Calculations with LDA in Quantum ESPRESSO are used to find which of 13 crystals that contain chromium has a Fermi velocity of 3.02 ×10⁵ m/s. Candidates are taken one by one, and a deviation of up to 0.05 ×10⁵ m/s is accepted. The structures come from an earlier relaxation with PBEsol.

The candidates and their known mean atomic masses are as follows.

| candidate | structure | mean atomic mass (u) |
|---|---|---|
| CrFe3 | R-3m | 55 |
| CrC | rock salt | 32 |
| Cr2C | CdI2 type | 39 |
| TaCrH | Amm2 | 78 |
| TiCrC2 | R-3m | 31 |
| NbCrN2 | P4/mmm | 43 |
| CrN | rock salt | 33 |
| Mn2CrSi | Heusler | 47 |
| CrSb | NiAs type | 87 |
| Cr2SbTe | P-6m2 | 88 |
| CrBe2Co | Heusler | 32 |
| CrB2 | P6/mmm | 25 |
| CrAs | NiAs type | 63 |

Earlier results for crystals that contain chromium show that those with a higher mean atomic mass mostly have a higher Fermi velocity. This guides the choice of the next candidate. The search starts with CrAs, which gives 3.08 ×10⁵ m/s. The result is above the target. A crystal with a lower mean atomic mass is next, CrFe3 at 55 u, and it gives 3.02 ×10⁵ m/s. That matches the target of 3.02 ×10⁵ m/s, so this is the crystal sought. The search stops here.